Question: at which biaxial strain in the (010) plane does the in-plane stress of TaMo3Se8 (Imm2) come to 1.679 GPa, within 0.200 GPa? I answer it with GFN1-xTB calculations in tblite. I can only run the calculation at -1, -0.5, +0.5 and +1 %.

I start at +0.5 %. It gives 0.812 GPa. So far the result is too low. I know that more stretching needs more tensile stress. That points to +1 %, and there I got 1.585 GPa. That is within the tolerance, so I stop here.